## A target minimum direct gap among crystals that contain lead

This search covers 10 crystals that contain lead. The goal is a minimum direct gap of 0.8 eV, within 0.2 eV. Each candidate is calculated in turn with r2SCAN in GPAW. Geometries were taken from a PBEsol relaxation done beforehand.

The mean atomic masses of all candidates are known in advance. They are shown below.

<table>
<tr><th>candidate</th><th>structure</th><th>mean atomic mass (u)</th></tr>
<tr><td>PbTiO3</td><td>R3m</td><td>60.61</td></tr>
<tr><td>SrPbSe2</td><td>R-3m</td><td>113.19</td></tr>
<tr><td>SnPbO3</td><td>Amm2</td><td>74.78</td></tr>
<tr><td>Au2GePbSe4</td><td>I-4</td><td>123.71</td></tr>
<tr><td>PbCl2</td><td>fluorite</td><td>92.70</td></tr>
<tr><td>CdPbSe2</td><td>Pmn2_1</td><td>119.39</td></tr>
<tr><td>BaZr2PbO6</td><td>Amm2</td><td>62.30</td></tr>
<tr><td>HfTiPb2O6</td><td>I4/m</td><td>73.68</td></tr>
<tr><td>PbF2</td><td>P4_12_12</td><td>81.73</td></tr>
<tr><td>Pb2TeSe</td><td>R-3m</td><td>155.24</td></tr>
</table>

Earlier results for crystals that contain lead show a trend. Those with a higher mean atomic mass mostly have a smaller minimum direct gap. This trend guides the choice of candidates. The search starts with PbTiO3. The result is 2.6 eV. This lies above the target. Next is PbCl2, whose mean atomic mass is higher, at 92.70 u. Its result is 4.6 eV. PbCl2 did not follow the tendency. Its result is further from the target. The mean atomic mass is not the whole story, and the search goes on. Being too high, the result leads to Pb2TeSe, a candidate with a higher mean atomic mass of 155.24 u. Its calculation gives 0.7 eV. The result is within the tolerance of the target. This crystal is the answer, found after three runs.